The question is at what strain along [11-20] under uniaxial stress the volume per atom of HgCdTe2 (P3m1) reaches 34.48 Å³, to within 0.01 Å³. It is answered by calculations with PET-OMAD-S in UPET 0.3.1. Only -0.5, 0, +0.5 and +1 % are on offer as run settings.

At 0 % the calculation returns 34.43 Å³. Current result too low. Physically, stretching a crystal usually gives it more volume. That points towards +0.5 %, which returns 34.48 Å³. That is within the tolerance of the target, so the search stops here after two runs.